## Searching crystals of space group P-6m2 that contain phosphorus for a target density

The aim is to find, among 10 crystals of space group P-6m2 that contain phosphorus, one with a density of 11.980 g/cm³ to within 0.200 g/cm³. I compute the density for one candidate at a time using PBEsol in VASP 6.6.1. Each candidate's mean atomic mass is known in advance, as listed in the following table.

```
candidate  mean atomic mass (u)
Ni2AsP                    55.82
Cs2ZrPCl                  84.69
Cu3SbP                    68.67
KTiPBr2                   55.55
TaVPC                     68.72
Ti2P4S                    35.96
Cu3AsP                    59.31
Ta2AsP                   116.95
TaVBe2P2                  51.98
Cu3BiP                    86.12
```

Among crystals of space group P-6m2 that contain phosphorus, a higher mean atomic mass has mostly gone with a higher density in earlier results, and I rely on this to choose among the candidates.

KTiPBr2 is calculated first and gives 3.329 g/cm³.

Since the value is too low, the next candidate should have a higher mean atomic mass. I take Ta2AsP (116.95 u), which yields 11.945 g/cm³.

The calculation for Ta2AsP gives 11.945 g/cm³ and thus meets the target. In total, I needed two runs.